For Mg3Zn2S5 (Immm) I look for the strain along [010] under uniaxial stress that brings the minimum direct gap to 2.30 eV within 0.01 eV. The runs are HSE06@PBE calculations done in GPAW 26.7.0. Before these calculations I relaxed the crystal structures with a different method, PBEsol. The available settings are limited to -3, -2, -1 and 0 %. No other settings can be run.

At 0 % the result is 2.36 eV. I began at an extreme setting, and the value came out too high. That leaves the settings on a single side, and of these I take -1 % next. The result is 2.30 eV. With this value inside the tolerance, the search is complete after two runs.